To find a mean nearest-neighbour distance of 1.90 Å, within 0.03 Å, among 10 crystals that contain gallium, we evaluate the candidates one at a time with PBE+D4 in CP2K. The following table gives the known mean atomic mass of all candidates.

| candidate | mean atomic mass (u) |
|---|---|
| GaInO3 (C2/m) | 47 |
| GaSe (NiAs type) | 74 |
| Ga2In4Sb3As3 (Amm2) | 99 |
| AlGa2In3As6 (P31m) | 80 |
| GaAlSb2 (P-4m2) | 85 |
| Al3GaAs3P (Amm2) | 51 |
| AlGa2Sb3 (P3m1) | 89 |
| GaBiO3 (C2/m) | 65 |
| AlGa2In3Sb6 (P31m) | 103 |
| Ga2TeSe (P-3m1) | 87 |

Earlier results for crystals that contain gallium show that those with a higher mean atomic mass mostly have a larger mean nearest-neighbour distance, and this guides the choice of the next candidate. For the first candidate, GaAlSb2, the calculation gives 2.66 Å. That is too high, so the next candidate has a lower mean atomic mass: GaInO3, at 47 u. It gives 1.92 Å. This matches the target of 1.90 Å, and the search stops after two runs.